Our aim is to find the biaxial strain in the (001) plane at which Ba2ScNbO6 (P4/mmm) has a density of 6.07 g/cm³, within 0.01 g/cm³. To this end we carry out a series of r2SCAN calculations in GPAW 26.7.0. The calculations, however, can be carried out only at -1.6, -0.8, 0, +0.8 and +1.6 %, so any answer has to come from among these settings.

Our first run is made at 0 % and returns 6.00 g/cm³.

So far the result is too low. Physics tells us that stretching a crystal usually lowers its density, and following that hint we move to −0.8 %, where the value comes out at 6.07 g/cm³.

This meets the target of 6.07 g/cm³ within the tolerance, which brings the search to an end.